**Finding a crystal with a target ionisation energy among sheets that contain magnesium**

Among 12 sheets that contain magnesium, we look for an ionisation energy of 6.32 eV within 0.07 eV, calculating one candidate after another with PBE+D3(BJ) in GPAW. Earlier calculations already provide the mean nearest-neighbour distance for every candidate, listed here.

| candidate | form | mean nearest-neighbour distance (Å) |
|---|---|---|
| MgCl2 | 4 layers | 2.50 |
| MgZnBr4 | single layer | 2.64 |
| Mg2ZnCl6 | single layer | 2.49 |
| CaMgCl4 | 2 layers | 2.55 |
| MgCdBr2Cl2 | single layer | 2.60 |
| MgGeBr6 | single layer | 2.54 |
| MgZnCl4 | single layer | 2.48 |
| CaMg2I6 | 2 layers | 2.94 |
| MgI2 | 3 layers | 2.91 |
| MgCdCl4 | single layer | 2.54 |
| MgBr2 | 2 layers | 2.67 |
| CaMg2Cl6 | 2 layers | 2.53 |

The choice is guided by earlier results for sheets that contain magnesium: where the mean nearest-neighbour distance is larger, the ionisation energy is mostly lower.

1. Starting with MgZnBr4, we obtain 7.13 eV.
2. The result exceeds the target. We move to a larger mean nearest-neighbour distance and take MgI2 (2.91 Å), which yields 6.33 eV.

The result is close enough to 6.32 eV, and this crystal completes the search.